The goal is a density of 4.76 g/cm³, with a tolerance of 0.40 g/cm³, among 11 crystals of two elements. We work through them one by one with r2SCAN+rVV10 calculations in the unnamed code.

We start with the mean atomic mass, which is known for all of them.

\begin{tabular}{lr}
\hline
candidate & mean atomic mass (u) \\
\hline
TaC (rock salt) & 96.5 \\
CaPd5 (P6/mmm) & 95.4 \\
PtRu5 (P-6m2) & 116.7 \\
NbSi2 (P6/mmm) & 49.7 \\
ZnO (wurtzite) & 40.7 \\
HfN (rock salt) & 96.2 \\
ZrAg (P4/nmm) & 99.5 \\
NiCu7 (Fm-3m) & 62.9 \\
ZrO2 (rutile) & 41.1 \\
HgSe (P3\_221) & 139.8 \\
NiSi2 (fluorite) & 38.3 \\
\hline
\end{tabular}

So for crystals of two elements, the earlier results suggest a rule: when the mean atomic mass is higher, the density is mostly higher too. We use that to pick candidates. So we try ZrAg first, and the density is 8.37 g/cm³. The value is above the target, so we move to NiCu7, with its lower mean atomic mass of 62.9 u. It gives 9.39 g/cm³. The rule of thumb doesn't hold for NiCu7: the result got further from the target, so other things matter besides the mean atomic mass. Since that's too high, we look for a lower mean atomic mass. For NiSi2 the mean atomic mass is 38.3 u, and the result is 4.91 g/cm³. Since the result is within the tolerance of the target value, this is the crystal we wanted.